**Finding the biaxial strain in the (001) plane that gives FeNi6Pt (P4/mmm) a target density**

The task is to find the biaxial strain in the (001) plane that gives FeNi6Pt (P4/mmm) a density of 10.694 g/cm³, to within 0.020 g/cm³. The runs use PET-OMat-S in UPET. Calculations are available only at the following settings: 0, +1.5, +3 and +4.5 %.

At 0 %, the result is 10.826 g/cm³.

The value so far is too high. Since stretching a crystal usually lowers its density, the next run moves to +1.5 %, which gives 10.697 g/cm³. With this value inside the tolerance, no further runs are needed.